Finding the pressure at which CoNi4Cu5 (P-6m2) reaches the wanted volume per atom

Using PET-OMat-S in UPET, I looked for the pressure that brings the volume per atom of CoNi4Cu5 (P-6m2) to 10.903 Å³, to within 0.050 Å³. Keep in mind that we can run it at 0, 5, 10 and 20 GPa, and at no other setting.

The first run was at 20 GPa, with a result of 10.229 Å³.

The value so far is too low. Since pressure lowers the volume per atom, the next setting belongs on the side that corrects this, so I tried 10 GPa, which gives 10.675 Å³.

The linear estimate from the two latest runs is about 4.9 GPa. At 5 GPa, the nearest setting available, the result was 10.934 Å³.

That meets the target within the tolerance, so there was no need to go further. In all, the search used three runs.

Here are all the runs described above, in the order I made them.

| pressure (GPa) | volume per atom (Å³) |
|---|---|
| 20 | 10.229 |
| 10 | 10.675 |
| 5 | 10.934 |